Screening crystals of three elements for a given minimum direct gap

Among 10 crystals of three elements, which one comes to a minimum direct gap of 0.623 eV, within 0.060 eV? To find out, r2SCAN+D3(BJ) calculations are run in VASP 6.6.1, one crystal at a time. Earlier calculations give the following values of formation energy for the candidates.

```
candidate  structure  formation energy (eV/atom)
Ga3InS4         P3m1                     -0.7793
P8Se11S           P1                     -0.0822
ScAlSe3         P3m1                     -1.4696
WMoSe4         P-3m1                     -0.6829
BiSb3Se6          Cm                     -0.3155
Mo4Te3Se5         Pm                     -0.5698
Sb2TeSe2        C2/m                     -0.2385
WMo3S8          Pmm2                     -1.0380
WMoSe4          Pmma                     -0.6850
MoTeSe         P-6m2                     -0.4984
```

To choose among the candidates, we use what earlier results show for crystals of three elements: a higher formation energy mostly comes with a smaller minimum direct gap. First calculated: ScAlSe3, giving 1.836 eV. Since the value lies above the target, we take WMoSe4 (P-3m1), whose formation energy is higher at -0.6829 eV/atom. Its result is 1.336 eV. That is above the target, so the next candidate has a higher formation energy: Sb2TeSe2, at -0.2385 eV/atom. It gives 0.176 eV. From the last two results, a straight line meets the target at a formation energy of roughly -0.4097 eV/atom. Among those left, MoTeSe is nearest with -0.4984 eV/atom, and its result is 0.550 eV. Through the last two results a straight line suggests a formation energy near -0.5491 eV/atom. Mo4Te3Se5, at -0.5698 eV/atom, is the nearest of the remaining candidates and gives 1.058 eV. No crystal was found. Over five runs, the results narrowed the expected formation energy to the range from -0.5698 eV/atom to -0.4984 eV/atom, and the rule used for the search points to the same range. None of the remaining candidates has a formation energy there. MoTeSe came closest, with 0.550 eV.